### The biaxial strain in the (001) plane at which Al2Pt (antifluorite) attains a given in-plane stress

The question is at which biaxial strain in the (001) plane the in-plane stress of Al2Pt (antifluorite) reaches -2.804 GPa, within 0.300 GPa. Calculations with PBE in VASP 6.6.1 answer it. Calculations are available only at -2, -1, +1 and +2 %.

A first calculation at -1 % gives -1.449 GPa. The value so far is too high. Since more stretching needs more tensile stress, the next setting is -2 %, which gives -2.725 GPa. This lies within the tolerance, and the search ends after two runs.